The question is which biaxial strain in the (10-10) plane brings the in-plane stress of Ru (hcp) to -12.84 GPa within 1.00 GPa. I calculate this with LDA in GPAW. Runs were possible only at -1.5, -0.75, +0.75 and +1.5 %, so the answer is limited to these settings.

My first run is at +0.75 % and yields 5.61 GPa. So far the result is too high, and more stretching needs more tensile stress. I therefore tried -0.75 % next and got -6.04 GPa. A linear estimate from the last two runs puts the target near -1.63 %, so I run at -1.5 %, the closest available setting. It gives -12.50 GPa. That is close enough to the target of -12.84 GPa, and the search ends here.